### Crystals with the cubic perovskite structure screened by effective electron mass

This search goes through 9 crystals with the cubic perovskite structure to find an effective electron mass of 0.129 mₑ, within 0.020 mₑ. One candidate is calculated at a time, using r2SCAN in GPAW 26.7.0. The structures were relaxed with a different method, PBE, before these calculations.

For each candidate, the band gap is already known from previous calculations. The table lists these values.

<table>
<tr><th>candidate</th><th>band gap (eV)</th></tr>
<tr><td>SrZrO3</td><td>3.862</td></tr>
<tr><td>CaTiO3</td><td>2.307</td></tr>
<tr><td>LaAlO3</td><td>3.968</td></tr>
<tr><td>CsSnBr3</td><td>0.784</td></tr>
<tr><td>CaHfO3</td><td>4.236</td></tr>
<tr><td>RbSnBr3</td><td>0.723</td></tr>
<tr><td>SrSnO3</td><td>1.739</td></tr>
<tr><td>LiPbI3</td><td>1.677</td></tr>
<tr><td>SrHfO3</td><td>4.275</td></tr>
</table>

Earlier results for crystals with the cubic perovskite structure show that those with a larger band gap mostly have a larger effective electron mass. This guides the choice of the next candidate. First comes CaHfO3, with an effective electron mass of 0.525 mₑ. The result is above the target. A crystal with a smaller band gap is next, LiPbI3 at 1.677 eV, and it gives 0.180 mₑ. That is too high, so the next candidate has a smaller band gap: CsSnBr3, with 0.784 eV. It gives 0.145 mₑ. The result meets the target value 0.129 mₑ. This crystal is the one sought, found after three runs.